**Matching a target formation energy within crystals that contain gallium**

The aim is to find, among 14 crystals that contain gallium, a crystal whose formation energy is within 0.090 eV/atom of -2.230 eV/atom. Each candidate is calculated in turn with PBEsol in VASP.

Previously calculated volumes per atom of the candidates are given in the table below.

```
candidate             volume per atom (Å³)
Li3AlGa2O6 (P-31m)                     8.8
AlGaInTe3 (C2/m)                      26.1
AlGa3Si4Pb4H4 (P3m1)                  17.9
GaRu3 (Cu3Au type)                    13.6
YGa5N6 (Cm)                           12.3
LiMgGa2 (P2/m)                        16.8
Al3GaP2N2 (P3m1)                      15.2
Ga2Sb3P5 (R3m)                        25.1
GaInSbN (Pm)                          21.8
GaIn4N5 (I-4)                         14.6
YAl2GaN4 (Cm)                         12.4
GaInAg2S4 (I-42m)                     22.3
NaLiGa2Te4 (I-4)                      31.7
ScGaHgO4 (R3m)                        12.5
```

Since earlier results for crystals that contain gallium show that a larger volume per atom mostly goes with a higher formation energy, the choice follows this trend.

First, GaRu3 is calculated, giving 0.165 eV/atom.

Being too high, the result calls for a smaller volume per atom. YGa5N6, with 12.3 Å³, gives -0.699 eV/atom.

A smaller volume per atom should lower the result, so Li3AlGa2O6 (8.8 Å³) is calculated next, giving -2.251 eV/atom.

This crystal matches the target of -2.230 eV/atom within tolerance and is the one sought, found after three runs.